Which of 12 crystals of four elements has a minimum direct gap of 2.8 eV, within 0.2 eV? The minimum direct gap is calculated for one candidate at a time with GLLB-SC in GPAW 26.7.0. All structures are those obtained by prior relaxation with PBE.

The mean atomic mass of each candidate is already known:

```
candidate	mean atomic mass (u)
K2NaAlF6 (Fm-3m)	24.22
ScNbN2O (Cmmm)	36.38
AlGa3Cu4O8 (P-3m1)	38.65
Ti3Pt3SiGe2 (I-4m2)	100.24
KScSn2O6 (Pmm2)	41.75
ZnBeCdTe3 (P3m1)	94.93
YScIn2N4 (Fmmm)	52.44
HfTiPb2S6 (Pmm2)	83.31
TiSn3TeS7 (R3m)	63.00
Sc3AlIn2N6 (C2/m)	39.63
Al3In2As3P2 (Cm)	59.73
SrZrAl2O6 (Imm2)	32.88
```

Candidates are selected according to a trend among crystals of four elements: earlier results show that a higher mean atomic mass mostly goes with a smaller minimum direct gap.

For ZnBeCdTe3, the first candidate, the minimum direct gap comes out as 1.8 eV. Since the value is too low, HfTiPb2S6 follows, with its lower mean atomic mass of 83.31 u. The result is 2.0 eV. A straight line through the last two results puts the target at a mean atomic mass of about 36.83 u. Of those left, ScNbN2O comes nearest (36.38 u) and gives 3.0 eV. This crystal meets the criterion, and the search concludes after three runs.